### A search over the pressure for a given mean nearest-neighbour distance of In2PI (R3m)

The exercise asked at which pressure the mean nearest-neighbour distance of In2PI (R3m) reached 2.777 Å, within 0.003 Å. Calculations with PBE+D3(BJ) in VASP were used to answer it. Calculations were limited to the settings 0, 0.5, 1 and 2 GPa.

A first run was made at 2 GPa. It gave 2.738 Å. Given a value that was too low, and given that pressure usually brings the atoms closer together, the search moved to 1 GPa. The calculation returned 2.763 Å.

A straight line through the last two runs reached the target at about 0.44 GPa. The nearest available setting was 0.5 GPa, which gave 2.777 Å. This fell within the tolerance, so the search was complete after three runs.